### Finding the pressure at which TiS2 (R-3m) reaches a target volume per atom

Task: find the pressure that gave TiS2 (R-3m) a volume per atom of 20.56 Å³, to within 0.10 Å³. The calculations were done with BEEF-vdW in VASP. Calculations were limited to the settings 0, 1, 2, 3 and 4 GPa.

The first run, at 0 GPa, gave 22.13 Å³. The result so far was too high. Since pressure lowers the volume per atom, the next run used 2 GPa, which gave 20.55 Å³. The result was close enough to 20.56 Å³, within the tolerance, and the search stopped here. Between the runs, interpolation gave about 1.99 GPa as the setting for exactly 20.56 Å³.